**A search among crystals that contain hafnium for a given formation energy**

Among 11 crystals that contain hafnium, a crystal is sought whose formation energy lies within 0.070 eV/atom of −0.336 eV/atom. The formation energy is obtained candidate by candidate from r2SCAN calculations in the unnamed plane-wave code. Each candidate's mean atomic mass, known beforehand, is given in the following table.

| candidate | structure | mean atomic mass (u) |
|---|---|---|
| ZrHfNb2N4 | P-6m2 | 64 |
| HfRuWC | P-6m2 | 119 |
| ZrHfN2 | R-3m | 74 |
| Hf2Ti4C3N3 | Cm | 52 |
| BaSrHfTiO6 | Pmm2 | 55 |
| Zr2HfN4 | I-42d | 60 |
| ScHfN2 | P4/nmm | 63 |
| HfW2Si6 | C2/m | 79 |
| Hf2N | CdI2 type | 124 |
| HfTa2Nb2Ge5 | R3m | 109 |
| Hf4CN3 | Cmmm | 96 |

Among crystals that contain hafnium, earlier results indicate that a higher mean atomic mass mostly goes with a higher formation energy. The selection of candidates is guided accordingly.

1. The first candidate is ZrHfN2, whose formation energy comes out as −1.924 eV/atom.
2. The result lies below the target. Accordingly, HfRuWC was selected, whose mean atomic mass of 119 u is higher. Its calculation yielded −0.308 eV/atom.

This crystal meets the requirement, and the search is accordingly closed.